Search among crystals of four elements for a given maximum zone-centre phonon frequency without LO shift

A maximum zone-centre phonon frequency without LO shift of 93.25 cm⁻¹, within 20.00 cm⁻¹, is the target for a search among 12 crystals of four elements. The calculations use PET-MAD-S 1.6 in UPET, one candidate after another. Each candidate's bulk modulus, as found in earlier calculations, appears in the table below.

| candidate | bulk modulus (GPa) |
|---|---|
| ZrV5CN5 (P3m1) | 274 |
| Na2LiSb3S6 (P2/m) | 61 |
| AlAgPt2F12 (P-1) | 29 |
| InBAsP (P-4m2) | 93 |
| Zn2BeSeS2 (Imm2) | 75 |
| CsTlIBr (P4/mmm) | 13 |
| Ta2VCN2 (P3m1) | 282 |
| LuAl2GaS6 (R3) | 91 |
| Zn5CdTe5S (P3m1) | 48 |
| HfGaN2F (P-6m2) | 187 |
| Hg3SnTe2Se2 (Pmmm) | 53 |
| VGaPb2O6 (P4/mmm) | 171 |

The search is guided by a trend seen in earlier results for crystals of four elements: where the bulk modulus is higher, the maximum zone-centre phonon frequency without LO shift is mostly higher as well.

The first candidate is InBAsP, with a maximum zone-centre phonon frequency without LO shift of 650.61 cm⁻¹. The result is too high. A crystal with a lower bulk modulus follows, CsTlIBr at 13 GPa, and gives 95.96 cm⁻¹. This crystal meets the target of 93.25 cm⁻¹ within the tolerance and is the one that was looked for.